### Finding the pressure that gives TiO2 (I4_1/amd) the wanted Debye temperature

We look for the pressure that gives TiO2 (I4_1/amd) a Debye temperature of 574.71 K, within 0.50 K. Each run is a PBEsol calculation in VASP 6.6.1. The available settings are 0, 2.5, 5 and 7.5 GPa. No other values can be used.

First we calculate at 0 GPa. This gives 571.55 K. The first setting was at the edge of the range. Its result is too low. The remaining settings all lie on one side of it. Next comes 2.5 GPa, which gives 574.86 K. The result is within the tolerance. The search is done.